Search over pressure for a target mean nearest-neighbour distance of GeBi2Te2Se2 (R-3m)

For GeBi2Te2Se2 (R-3m), I searched for the pressure that brings the mean nearest-neighbour distance to 2.856 Å ± 0.004 Å. All runs used PET-MAD-S 1.6 in UPET. My runs are restricted to a fixed set of settings, namely 0, 2, 4 and 6 GPa.

I began with a run at 0 GPa, which gave 2.913 Å.

The value so far is too high. Since pressure usually brings the atoms closer together, I moved to 2 GPa, which gave 2.891 Å.

A straight line through the last two runs reaches the target at about 5.2 GPa. The nearest available setting is 6 GPa, which gave 2.848 Å.

The target lies between the results at 2 GPa and 6 GPa, so I ran 4 GPa next. It gave 2.869 Å.

I found no setting that gives 2.856 Å within the tolerance. The settings 4 GPa and 6 GPa are adjacent, and their results lie on either side of the target without reaching it. Of the two, 6 GPa comes closest with 2.848 Å. Interpolating linearly, the target would be reached at about 5.2 GPa.